**Pt (hcp): finding the strain along [0001] under uniaxial stress that gives a chosen transverse strain**

I looked for the strain along [0001] under uniaxial stress at which the transverse strain of Pt (hcp) hits 0.6 % (tolerance 0.1 %), using EAM in LAMMPS. Runs are only available at -1.5, -0.75, +0.75 and +1.5 %.

At -0.75 % the result is 0.2 %.

Since a crystal that is stretched in one direction usually shrinks across it and the value so far is too low, -1.5 % is the next setting to try. It gives 0.6 %. That meets the target of 0.6 % within the tolerance, so no further runs are needed.